Searching among films with (110) faces for a target ionisation energy

Which of the 13 films with (110) faces reaches an ionisation energy of 5.240 eV, within 0.100 eV? The candidates are calculated in turn with HSE03, using VASP 6.6.1. The calculations use structures that had previously been relaxed with PBEsol. For each candidate, the band gap has already been calculated. These values are collected in the following table.

| candidate | crystal structure | film | band gap (eV) |
|---|---|---|---|
| Pb2TeS(110) | P4/mmm | 6.3 Å | 1.15 |
| ZnSnSb2(110) | I-42d | 8.9 Å | 0.38 |
| In2SbAs(110) | – | 9 Å, Sb at the surface | 1.11 |
| YScN2(110) | P4/mmm | 11.7 Å | 0.78 |
| PbTe(110) | rock salt | 9.1 Å | 1.18 |
| GaAs(110) | zinc blende | 8.0 Å | 1.45 |
| CuI(110) | zinc blende | 10.5 Å | 2.71 |
| Si3GeC2(110) | C222_1 | 13.6 Å | 0.93 |
| AlCuSe2(110) | I-42d | 5.9 Å | 1.31 |
| ZrHfO4(110) | I4_1/a | 3.6 Å | 4.97 |
| CoSbO4(110) | Imma | 4.2 Å | 2.59 |
| In2SbP(110) | – | 8 Å, Sb at the surface | 0.89 |
| LiI(110) | – | 10 Å, Li at the surface | 4.31 |

Since earlier results for films with (110) faces show that a larger band gap mostly comes with a higher ionisation energy, the candidates are chosen with this in mind.

1. Starting with Pb2TeS(110), the ionisation energy is found to be 4.528 eV.
2. Too low. We move to a larger band gap and take CoSbO4(110), whose band gap is 2.59 eV. The result is 7.268 eV.
3. From the last two results, a linear estimate places the target near a band gap of 1.52 eV. GaAs(110), with 1.45 eV, is the nearest candidate left and gives 5.269 eV.

This agrees with the target of 5.240 eV within the tolerance, which identifies the crystal sought after three runs.